We need the pressure that brings the density of Ga3AlAs4 (P3m1) to 4.941 g/cm³, within 0.010 g/cm³. Runs are made with PET-MAD-S 1.6 in UPET. The run grid is fixed at 0, 1, 2, 3 and 4 GPa. Points between these settings cannot be run.

We begin at 0 GPa and get 4.865 g/cm³. It is known that pressure raises the density. The value is too low, so 2 GPa is the next setting. It gives 5.006 g/cm³. By a straight line through the last two results, the target lies at about 1.1 GPa. Closest setting: 1 GPa. It gives 4.937 g/cm³. That meets the target of 4.941 g/cm³ within the tolerance. No further runs are needed.